**Solution sheet: strain along [001] under uniaxial stress and the band gap of BeS (zinc blende)**

At which strain along [001] under uniaxial stress does the band gap of BeS (zinc blende) reach 2.73 eV, within 0.02 eV? Calculations with PBEsol+D3(BJ)-ATM in the unnamed code answer this. The choice of setting is limited to -3, -2, -1 and 0 %.

First run: 0 %. Result: 2.86 eV. The first value was too high, and it came from an end setting. Only one direction is open. The next run uses -1 % and gives 2.73 eV. The value lies within the tolerance, so we stop.